**Finding the pressure that gives MgAg (CsCl type) a target entropy at 298 K**

Using PBEsol in VASP 6.6.1, we looked for the pressure at which the entropy at 298 K of MgAg (CsCl type) equals 36.36 J/(K·mol of atoms) to within 0.20 J/(K·mol of atoms). Because runs can only be done at 0, 2.5, 5 and 10 GPa, the question has to be settled at one of these settings.

A first run at 0 GPa comes out at 37.88 J/(K·mol of atoms). Since the extreme setting we began with gave a value that was too high, the search could only proceed in one direction. Running 5 GPa next gave 35.15 J/(K·mol of atoms). Fitting a straight line through the two most recent results gives about 2.8 GPa, and the nearest setting, 2.5 GPa, yields 36.40 J/(K·mol of atoms). That is close enough to the target of 36.36 J/(K·mol of atoms), and no further runs are needed.

Here is the full list of runs from this page, kept in the order we ran them.

```
pressure (GPa),entropy at 298 K (J/(K·mol of atoms))
0,37.88
5,35.15
2.5,36.40
```